## Finding the biaxial strain in the (001) plane at which LiCrO2 (C2/m) reached a chosen volume per atom

I wanted to know at which biaxial strain in the (001) plane the volume per atom of LiCrO2 (C2/m) would come to 8.664 Å³, within 0.020 Å³. This was worked out with PBEsol calculations in VASP. For this question, the available settings were -1.5, -0.75, 0, +0.75 and +1.5 %, and each run used one of these values.

A first run was made at -0.75 %. It gave 8.382 Å³. At this point the value was too low. From physics, stretching a crystal usually gives it more volume. Following this, +0.75 % was run next and gave 8.564 Å³. A linear estimate based on the last two runs gave about +1.57 %. The run at the nearest available setting, +1.5 %, gave 8.655 Å³. As this was close enough to 8.664 Å³, the search was finished.